Which pressure gives CrSi2 (P6_422) a lattice parameter a of 4.3701 Å, to within 0.0020 Å? We find out by calculating with PBE in VASP 6.6.1. We can only run calculations at 0, 1.5, 3 and 4.5 GPa, so those are the settings we have to work with.

The first run, at 0 GPa, gives 4.4049 Å. Right now we are too high. Here the physics helps: pressure usually shortens the lattice parameters. That points us to 1.5 GPa, which gives 4.3933 Å. If we draw a straight line through the last two points, it reaches the target near 4.5 GPa. We run the closest available setting, 4.5 GPa, and get 4.3713 Å. Close enough: the result sits within the tolerance, so the search ends here.